The aim is to find, among 13 crystals of space group R-3m, a crystal whose maximum zone-centre phonon frequency without LO shift is within 20.0 cm⁻¹ of 163.0 cm⁻¹. Each candidate is calculated in turn with PET-MAD-S 1.6 in UPET.

Each candidate's mean atomic mass, already known, is listed in the table.

```
candidate	mean atomic mass (u)
Ca6As3P	49.6
HgPbTe2	165.7
MgAu4S6	91.3
HgPb3S4	118.8
Ta2Nb2MoC5	70.4
ZrZn2AuPd4	105.6
HfTi2Nb2N5	53.0
GeSnS2	63.9
SnPbSe2	121.0
MgAl2As2	45.6
Ga2TeS	74.8
MgSn2Bi2	135.9
K4BrCl3	42.8
```

Earlier results for crystals of space group R-3m show that those with a higher mean atomic mass mostly have a lower maximum zone-centre phonon frequency without LO shift, which guides the choice.

For the first candidate, Ca6As3P, the maximum zone-centre phonon frequency without LO shift is 269.1 cm⁻¹.

This is too high, so a crystal with a higher mean atomic mass follows: Ga2TeS (74.8 u), which gives 180.2 cm⁻¹.

This result is within tolerance of the target, so this is the crystal sought.